It was to be determined at which strain along [010] under uniaxial stress the density of Ga5InAs2N4 (Cm) comes to 6.16 g/cm³ within 0.01 g/cm³. Calculations were performed with VASP at the PBEsol level. Runs are available at -3, -1.5, 0, +1.5 and +3 % only.

The search was started at +3 %. The result was 6.00 g/cm³.

A value that is too low has been obtained up to this point. Since stretching a crystal usually lowers its density, the setting +1.5 % is selected next, and the result is 6.04 g/cm³.

A linear estimate from the two most recent runs gives about -3.0 %. Since -3 % is the nearest available setting, it was used. The result was 6.16 g/cm³.

The tolerance is met, and the search is concluded with three runs in total.